We search for the thickness of a hydrogen-capped film with (001) faces that brings the band gap of Ge (diamond) to 1.223 eV, within 0.040 eV, using PBEsol calculations in GPAW 26.7.0. The available settings are limited to 5.7, 7.1, 8.5 and 10 Å.

The run at 10 Å comes first and gives 1.094 eV. With the value of the first run too low at the extreme setting, the search can proceed in one direction only. It continues with 8.5 Å, giving 1.196 eV. With the target of 1.223 eV met within tolerance, no further run is needed. The search took two runs.